**Finding the biaxial strain in the (0001) plane at which Zn3Cd2SeS4 (R3m) attains a chosen minimum direct gap**

Using PBEsol in Quantum ESPRESSO, I searched for the biaxial strain in the (0001) plane at which the calculated minimum direct gap of Zn3Cd2SeS4 (R3m) equals 0.676 eV to within 0.010 eV. Calculations can be carried out only at the following settings: -3.6, -2.4, -1.2 and 0 %.

I started the search at 0 %, which gave 0.707 eV. Starting from an extreme setting gave a value that was too high. With every remaining setting on one side, −1.2 % was tried next, and the result was 0.644 eV. No available setting reached the target. The neighbouring settings −1.2 % and 0 % gave results on either side of 0.676 eV, but neither fell within the tolerance. The closer of the two was 0 %, with 0.707 eV, and a linear interpolation between them places the target at about −0.6 %.